### Search among films that contain aluminium for a target surface energy

To identify a crystal with a surface energy of 0.825 J/m² (tolerance 0.080 J/m²) among 9 films that contain aluminium, candidates were calculated sequentially with SevenNet-0+D3(BJ) in SevenNet.

Values of mean nearest-neighbour distance for each candidate, from earlier calculations, are listed below.

| candidate | crystal structure | film | mean nearest-neighbour distance (Å) |
|---|---|---|---|
| AlN(10-10) | wurtzite | 8.1 Å | 1.819 |
| AlAs(10-10) | wurtzite | 17.4 Å | 2.435 |
| Al2O3(0001) | R-3c | 6.5 Å | 1.784 |
| ScAlInN3(11-20) | P3m1 | 7.8 Å | 2.057 |
| AlGaO3(11-20) | R3c | 7.3 Å | 1.852 |
| InAlN2(110) | I-42d | 8.4 Å | 1.921 |
| AlGa3Sb2As2(11-20) | P3m1 | 6.3 Å | 2.499 |
| Sc4AlN5(100) | C2/m | 9.1 Å | 2.058 |
| AlGa2Sb3(11-20) | P3m1 | 8.6 Å | 2.636 |

For films that contain aluminium, earlier results indicate that a larger mean nearest-neighbour distance mostly goes with a lower surface energy. The next candidate is chosen on this basis.

For AlGa2Sb3(11-20), the first candidate, the calculated surface energy is 0.604 J/m². The result falls short of the target. The next candidate has a smaller mean nearest-neighbour distance: AlGa3Sb2As2(11-20) (2.499 Å), which gives 0.606 J/m². Below target. Next is AlAs(10-10), with a smaller mean nearest-neighbour distance (2.435 Å). Result: 0.775 J/m². This meets the target of 0.825 J/m², so the search ends with this crystal after three runs.